**SbTe3 (R3m): choosing the pressure to obtain a given lattice parameter a**

At what pressure does the lattice parameter a of SbTe3 (R3m) come to 3.748 Å, within a tolerance of 0.020 Å? This is settled by calculations at the PBEsol level in GPAW. Calculations are, however, available only at 0, 2, 4 and 8 GPa, so the answer must be drawn from these settings alone.

The first run, at 4 GPa, gives 3.925 Å. 8 GPa is the setting taken next. The reasoning is straightforward: the value is at present too high, and pressure usually shortens the lattice parameters. At 8 GPa the calculation gives 3.753 Å. This agrees with the target of 3.748 Å to within the tolerance, and the search ends after two runs.